### Adjusting biaxial strain in the (010) plane to reach a set density for ZrTi2NbSi6Ge2 (C222)

For ZrTi2NbSi6Ge2 (C222), the biaxial strain in the (010) plane that gives a density of 5.39 g/cm³, within 0.01 g/cm³, is sought here with r2SCAN in the unnamed plane-wave code. The accessible settings are limited to -1.6, -0.8, 0, +0.8 and +1.6 %, and no intermediate values can be run.

The first run, at -0.8 %, gives 5.46 g/cm³. Physically, stretching a crystal usually lowers its density. The value so far being too high, the next run uses +0.8 % and produces 5.32 g/cm³. Drawing a straight line through the last two results points to about 0.00 %. At 0 %, the nearest setting available, the result is 5.39 g/cm³. This is within the tolerance of the target, and the search ends.